Dependence of the maximum zone-centre phonon frequency without LO shift of OsSi (CsCl type) on shear strain between [110] and [001]

The aim is the shear strain between [110] and [001] giving OsSi (CsCl type) a maximum zone-centre phonon frequency without LO shift of 267 cm⁻¹, within 3 cm⁻¹, found by PBEsol calculations in GPAW. Values exist only at 0, +1.5, +3 and +4.5 %, with no intermediate settings.

Run one, at +3 %, gives 287 cm⁻¹. The result exceeds the target, and a single run fixes no direction, so a trial at +4.5 % is made, giving 305 cm⁻¹. A linear estimate places the target at about +1.3 %. The run at the nearest setting, +1.5 %, yields 268 cm⁻¹. This meets the target within the tolerance and concludes the search.

The runs described above are listed below in the order performed.

\begin{tabular}{lr}
\hline
strain (\%) & max. phonon at Γ, no LO shift (cm⁻¹) \\
\hline
3 & 287 \\
4.5 & 305 \\
1.5 & 268 \\
\hline
\end{tabular}